Aim: find which of 11 crystals of space group I4_1md reaches a maximum zone-centre phonon frequency without LO shift of 200 cm⁻¹, give or take 20 cm⁻¹. Method PBE, program VASP, one crystal at a time.

From earlier calculations I already have the mean nearest-neighbour distance of each candidate:

```
candidate	mean nearest-neighbour distance (Å)
NbN	2.22
Ga2TeS2	2.38
TiSiO4	1.80
NbAs	2.63
HfSiO4	1.82
NbBi	2.89
SiGeO4	1.80
NbP	2.54
TiGeO4	1.92
VCrO4	1.87
TiSnO4	1.98
```

My choice follows earlier results for crystals of space group I4_1md, in which a larger mean nearest-neighbour distance mostly came with a lower maximum zone-centre phonon frequency without LO shift.

1. I begin with TiGeO4 and get 781 cm⁻¹.
2. The result is too high. Next is NbBi, with a mean nearest-neighbour distance of 2.89 Å, which is larger. It gives 200 cm⁻¹.

This is the crystal I was looking for, and the search ends after two runs.